### Tuning WMoN2 (P3m1) to a wanted mean nearest-neighbour distance by varying the biaxial strain in the (0001) plane

At what biaxial strain in the (0001) plane does WMoN2 (P3m1) reach a mean nearest-neighbour distance of 2.149 Å, to within 0.001 Å? Calculations with PBE in VASP 6.6.1 can settle this. Only the following settings are available for the runs: -2.4, -1.6, -0.8 and 0 %.

The run at 0 % is the starting point, and it yields 2.165 Å. The value so far is too high. Since stretching a crystal usually moves its atoms apart, the next setting to try is −1.6 %, and that gives 2.154 Å. A linear estimate from the last two runs says about −2.33 %. So the next run is at −2.4 %, the nearest available, giving 2.149 Å. That is within the tolerance, so the search stops here.